This record covers a search among 12 crystals of space group P3m1 for a volume per atom of 21.0 Å³ within 0.6 Å³. The volume per atom of each candidate was calculated individually, using rVV10 in the unnamed plane-wave code. For all candidates, the mean atomic mass was available beforehand, as listed below.

| candidate | mean atomic mass (u) |
|---|---|
| Y2Ge2Te5 | 106.8 |
| Ti3WSe5S3 | 68.2 |
| ZrWSe3S | 90.7 |
| Ga5SbTe7Se2 | 101.4 |
| Ga2GeSb2Se7 | 84.0 |
| Sc5SbTe7Se2 | 93.2 |
| ReMo3TeS7 | 68.8 |
| W2TeS3 | 98.6 |
| PtSeO | 96.7 |
| Nb2TeSe | 98.1 |
| ScAl2InN4 | 33.7 |
| MoTeS | 85.2 |

The candidates were ordered using a trend found in earlier results for crystals of space group P3m1: those with a higher mean atomic mass mostly had a larger volume per atom.

A first calculation for Sc5SbTe7Se2 returned 29.7 Å³. With the result too high, the search moved to a lower mean atomic mass: Ti3WSe5S3 (68.2 u), which gave 21.2 Å³. The requirement was met, and no further crystals were examined.